Using UPET with PET-MAD-S 1.6, a series of runs is made to locate the biaxial strain in the (001) plane at which the volume per atom of Cs2LiLaCl6 (P4/mmm) matches 29.96 Å³ to within 0.08 Å³. It should be borne in mind that the workflow permits runs at -3, -2, -1 and 0 % alone.

The first run, at −2 %, gives 30.45 Å³. It is known that stretching a crystal usually gives it more volume. With the present value too high, the search therefore moves to −3 %, which returns 29.95 Å³. The search therefore stops at −3 %, where the value of 29.95 Å³ meets the target of 29.96 Å³. In all, two runs were needed. By interpolation between the calculated points, the value would equal 29.96 Å³ at roughly −2.98 %.